Calculations with VASP 6.6.1 at the PBEsol level are employed to determine the strain along [0001] under uniaxial stress at which the volume per atom of Cr2GaCuSe6 (R3) equals 19.33 Å³ within 0.01 Å³. Because runs can be performed only at -0.5, 0, +0.5 and +1 %, the discussion that follows is confined to these settings.

The first run, at 0 %, gives 19.28 Å³. The result so far was too low, and since stretching a crystal usually gives it more volume, the next run used +1 %, which gave 19.41 Å³.

Drawing a straight line through the last two points suggests roughly +0.38 %, so the run is made at the nearest setting, +0.5 %, which yields 19.34 Å³. Since this meets the target of 19.33 Å³ within the tolerance, the search ended here, having required three runs in all.

For reference, the table below lists every run discussed so far, arranged in the sequence in which it was performed.

\begin{tabular}{lr}
\hline
strain (\%) & volume per atom (Å³) \\
\hline
0 & 19.28 \\
1 & 19.41 \\
0.5 & 19.34 \\
\hline
\end{tabular}